SnS2 (CdI2 type): finding the number of layers that gives the wanted ionisation energy

At what number of layers does the ionisation energy of SnS2 (CdI2 type) reach 6.734 eV, within 0.008 eV? We answer this with PBE+D3(BJ) calculations in GPAW. The calculations can be done at 1, 2, 3 and 5 layers. No other settings are available.

The first run, at 3 layers, gives 6.679 eV. This is below the target. One point alone shows no direction, so we add a run at 5 layers. It gives 6.592 eV. The value moved away from the target. We turn around and try 2 layers. It gives 6.734 eV. This is close enough to the target of 6.734 eV, and we stop after three runs.

The following table sums up the runs. Rows follow the order in which they were made.

```
layers  ionisation energy (eV)
3                        6.679
5                        6.592
2                        6.734
```